Using GPAW 26.7.0 with PBEsol, the search determines the strain along [11-20] under uniaxial stress at which the minimum direct gap of AlBN2 (P3m1) equals 4.899 eV, within a tolerance of 0.007 eV. Calculations are limited to a fixed set of settings, namely -3, -2, -1 and 0 %.

The initial run is made at 0 % and returns 4.956 eV. With the starting setting at the edge of what is available and its result above the target, the search can only proceed in one direction. It moves to -1 %, where the calculation returns 4.941 eV. The linear estimate from the last two runs is about -3.8 %. Taking the nearest available setting, -3 %, the calculation gives 4.808 eV. A linear estimate based on the last two runs gives about -1.6 %, and the run at the nearest available setting, -2 %, results in 4.897 eV. The value is close enough to the target, and the workflow ends the search at this point.